# A crystal among films with (10-10) faces with the target surface energy

The question was which of these 13 films with (10-10) faces reaches a surface energy of 0.45 J/m², give or take 0.10 J/m². I worked through them one by one with PBEsol in the unnamed plane-wave code. I already had the mean nearest-neighbour distance of every candidate from previous calculations, listed below.

```json
[
  {"candidate": "LuS(10-10)", "crystal structure": "NiAs type", "film": "9.4 Å", "mean nearest-neighbour distance (Å)": 2.647},
  {"candidate": "PtTeSe(10-10)", "crystal structure": "P-3m1", "film": "10.2 Å", "mean nearest-neighbour distance (Å)": 2.562},
  {"candidate": "VMoN2(10-10)", "crystal structure": "P-3m1", "film": "9.6 Å", "mean nearest-neighbour distance (Å)": 2.022},
  {"candidate": "W2Mo(10-10)", "crystal structure": "CdI2 type", "film": "3.9 Å", "mean nearest-neighbour distance (Å)": 2.464},
  {"candidate": "Nb2N3(10-10)", "crystal structure": "P-3m1", "film": "5.2 Å", "mean nearest-neighbour distance (Å)": 1.771},
  {"candidate": "Nb2Al3Ni(10-10)", "crystal structure": "P6_3/mmc", "film": "4.4 Å", "mean nearest-neighbour distance (Å)": 2.491},
  {"candidate": "Ti3Sn(10-10)", "crystal structure": "P6_3/mmc", "film": "15.2 Å", "mean nearest-neighbour distance (Å)": 2.839},
  {"candidate": "YMgAg(10-10)", "crystal structure": "P-62m", "film": "19.6 Å", "mean nearest-neighbour distance (Å)": 2.882},
  {"candidate": "V2N3(10-10)", "crystal structure": "P-3m1", "film": "4.8 Å", "mean nearest-neighbour distance (Å)": 1.657},
  {"candidate": "MoN(10-10)", "crystal structure": "P6_3/mmc", "film": "7.4 Å", "mean nearest-neighbour distance (Å)": 2.104},
  {"candidate": "InAs(10-10)", "crystal structure": "wurtzite", "film": "7.4 Å", "mean nearest-neighbour distance (Å)": 2.595},
  {"candidate": "Ta2NbN3(10-10)", "crystal structure": "P-62c", "film": "13.5 Å", "mean nearest-neighbour distance (Å)": 2.042},
  {"candidate": "Pd3PtTe4(10-10)", "crystal structure": "P-3m1", "film": "3.6 Å", "mean nearest-neighbour distance (Å)": 2.693}
]
```

I chose with one rule in mind: for films with (10-10) faces, earlier results show the mean nearest-neighbour distance and the surface energy mostly move in opposite directions, so a larger mean nearest-neighbour distance points to a lower surface energy. I started with VMoN2(10-10), whose surface energy came out at 2.38 J/m². Too high. Next I took Pd3PtTe4(10-10), whose mean nearest-neighbour distance is larger (2.693 Å), and got 0.45 J/m². So this is the crystal I was looking for, and I stopped after two runs.